# The biaxial strain in the (0001) plane at which PdPt3Se8 (R-3) has the wanted volume per atom

Which biaxial strain in the (0001) plane puts the volume per atom of PdPt3Se8 (R-3) at 20.70 Å³, within 0.02 Å³? Calculations with PET-OMat-S in UPET settle it. Runs are only available at 0, +0.8, +1.6 and +2.4 %.

The first run, at 0 %, gives 20.35 Å³. Stretching a crystal usually gives it more volume. With the current value too low, that points to +0.8 %, and the run there gives 20.45 Å³. The last two runs, joined by a straight line, put the target near +2.80 %. The closest available, +2.4 %, gives 20.71 Å³. Close enough to 20.70 Å³, so that ends the search after three runs.